Searching among crystals that contain zinc for a given basal-plane lattice thermal conductivity at 300 K

The target is a basal-plane lattice thermal conductivity at 300 K of 8.1 W/(m K), within 0.9 W/(m K), among 15 crystals that contain zinc. Each candidate is calculated separately with PET-OMat-S in UPET 0.3.1. For each candidate, the Debye temperature is known from earlier calculations:

```
candidate	elastic Debye temperature (K)
Zn5HgSe2S4 (P3m1)	276
ZnCd3Te2Se2 (P3m1)	182
ZnCu2GeSe4 (I-4)	269
ZnTe (wurtzite)	211
Zn2BeSeS2 (P3m1)	362
Mg2ZnCdO4 (P3m1)	410
MgZnSe2 (P3m1)	249
Mg2ZnCdS4 (P3m1)	299
ZnHgS2 (P6_3mc)	230
Mg2ZnCdTe4 (P3m1)	181
ZnO (wurtzite)	409
Mg2ZnCdSe4 (P3m1)	227
Zn5TeSeS3 (R3m)	287
MgZn2Se2S (I-4m2)	280
ZnCdSeS (P3m1)	237
```

In earlier results for crystals that contain zinc, Debye temperature and basal-plane lattice thermal conductivity at 300 K mostly rise together, a higher Debye temperature coming with a higher basal-plane lattice thermal conductivity at 300 K. The next candidate is chosen accordingly.

The first candidate is Mg2ZnCdS4, with a basal-plane lattice thermal conductivity at 300 K of 9.4 W/(m K). The value is too high, so Zn5TeSeS3 is tried next for its lower Debye temperature of 287 K. It gives 7.9 W/(m K). The search ends with Zn5TeSeS3, at 7.9 W/(m K), after two runs.